# Search over biaxial strain in the (010) plane for the mean nearest-neighbour distance of Li3PO4 (Pnma)

Search over biaxial strain in the (010) plane for Li3PO4 (Pnma). Target mean nearest-neighbour distance: 1.696 Å ± 0.001 Å. Method PET-OMAD-S, program UPET. Only 0, +1, +2 and +3 % are open for calculation.

The starting run, at +3 %, yields 1.706 Å. Current result: too high. Because stretching a crystal usually moves its atoms apart, +1 % is the setting to try next. The run gives 1.696 Å. This is within tolerance of the target, so the search ends.